The task here is to find the strain along [111] under uniaxial stress at which SrO (rock salt) has a volume per atom of 16.799 Å³, allowing 0.010 Å³ either way. The calculations use PBEsol in the unnamed plane-wave code. For this question, I am limited to -2.4, -1.6, -0.8 and 0 %.

I start with a run at −1.6 % and obtain 16.672 Å³. My result is too low at this point. Since stretching a crystal usually gives it more volume, the next setting should be −0.8 %. It gives 16.735 Å³. If I draw a straight line through the last two results, it meets the target near +0.01 %. I run the closest available setting, 0 %, and obtain 16.800 Å³. This result lies within the tolerance of the target value, so no further run is needed.

Here, in the order in which I made them, are all the runs discussed so far.

| strain (%) | volume per atom (Å³) |
|---|---|
| −1.6 | 16.672 |
| −0.8 | 16.735 |
| 0 | 16.800 |